The task is to find the pressure that gives MoSe2 (P6_3/mmc) a lattice parameter a of 3.2456 Å, to within 0.0020 Å. The runs use LDA in SIESTA. Calculations are available only at the following settings: 0, 1, 2 and 3 GPa.

We start at 2 GPa and obtain 3.2501 Å. So far the result is too high. It is known that pressure usually shortens the lattice parameters. The search therefore continues with 3 GPa and obtains 3.2406 Å. No available setting reaches the tolerance. The results for 2 GPa and 3 GPa, which are neighbours, lie on either side of the target of 3.2456 Å. Choosing the closer one gives 2 GPa with 3.2501 Å. On a straight line between them the target lies at about 2.5 GPa.